**Finding the biaxial strain in the (001) plane that gives Ta3NbO10 (Cm) a chosen density**

For Ta3NbO10 (Cm), we search for the biaxial strain in the (001) plane that brings the density to 6.78 g/cm³, accepting any result within 0.01 g/cm³. All runs use r2SCAN in VASP 6.6.1. Runs are available at -1.6, -0.8, 0, +0.8 and +1.6 % and at no other settings.

The first run, at 0 %, gives 6.81 g/cm³.
The value obtained so far is too high. Since stretching a crystal usually lowers its density, the next run uses +0.8 %, which gives 6.74 g/cm³.
No setting reaches the target of 6.78 g/cm³. It lies between the results for the neighbouring settings 0 % and +0.8 %, but neither is within the tolerance. The closest is 0 %, with 6.81 g/cm³. A straight line between the two results would reach the target at about +0.34 %.